# Finding the wanted volume per atom among crystals of space group Cm

You want to know which of 11 crystals of space group Cm comes to a volume per atom of 23.9 Å³, give or take 0.5 Å³. I work through them one at a time with PET-OMat-S+D3(BJ) in UPET 0.3.1.

Each candidate's mean atomic mass, already known beforehand, is in the table below.

| candidate | mean atomic mass (u) |
|---|---|
| GaInSe2 | 85.6 |
| ZrHf3Se3S5 | 85.3 |
| In6TeSe4S | 97.0 |
| GaIn3Te2Se2 | 103.4 |
| InBi2SbTe6 | 142.0 |
| GaInAsP | 72.6 |
| GaInSeS | 73.9 |
| Cd4TeSeS2 | 90.0 |
| WMo3Se2S6 | 68.5 |
| Al2Ga2InN5 | 37.8 |
| In3SbAs2 | 102.7 |

For crystals of space group Cm, earlier results show the mean atomic mass and the volume per atom mostly rising together. I use this to pick the next candidate.

Cd4TeSeS2 goes first, at 28.3 Å³.

Too high, so I move to a lower mean atomic mass. GaInAsP has 72.6 u and comes out at 24.2 Å³.

This meets the target 23.9 Å³ within the tolerance, and the search ends with this crystal.